**Finding the thickness of a film with (11-20) faces for a target minimum direct gap in GaBN2 (P3m1)**

The task is to find the thickness of a film with (11-20) faces that gives GaBN2 (P3m1) a minimum direct gap of 3.292 eV. The result may differ from the target by 0.005 eV. Each run uses HSE06@PBE in GPAW 26.7.0. The geometries come from an earlier relaxation with r2SCAN, a separate method. The only settings that can be computed are 4.3, 5.7, 7.2 and 8.6 Å.

The first run is at 5.7 Å. It gives 3.118 eV. The first value lies below the target. One run cannot tell which way to move. A second run at 8.6 Å gives 3.307 eV.

One result is above the target and one below, at 5.7 Å and 8.6 Å. The next run uses 7.2 Å, a setting between them. The result is 3.294 eV. This is within the tolerance of the target. The search stops here.